Question: what pressure gives Sr2ZrHfO6 (Fm-3m) a band gap of 3.54 eV, within 0.01 eV? The runs below use PBEsol as implemented in SIESTA. Runs are available at 0, 5, 10 and 15 GPa and at no other settings.

My first run is at 0 GPa. It gives 3.40 eV. My first run used the setting at one end of the range, and its result came out too low. That leaves only settings on one side, so I ran 10 GPa next, which gives 3.50 eV. A linear estimate from the two latest runs gives about 14.0 GPa. The closest setting I can use is 15 GPa. It gives 3.54 eV. This meets the target within the tolerance, which ends the search after three runs.

I summarise all of these runs in the following table, in the order made.

\begin{tabular}{lr}
\hline
pressure (GPa) & band gap (eV) \\
\hline
0 & 3.40 \\
10 & 3.50 \\
15 & 3.54 \\
\hline
\end{tabular}